The target for CaBrCl (P2/m) is a volume per atom of 29.45 Å³, within 0.04 Å³. The setting to find is the biaxial strain in the (001) plane, and PBEsol calculations in ABINIT are used for it. Only a fixed set of settings can be run here: -2.4, -1.2, 0, +1.2 and +2.4 %.

A first run at 0 % comes out at 30.13 Å³. We are too high at the moment. Since stretching a crystal usually gives it more volume, -2.4 % is the sensible next step. It comes out at 29.46 Å³. The search ends at -2.4 %, where 29.46 Å³ is close enough to 29.45 Å³.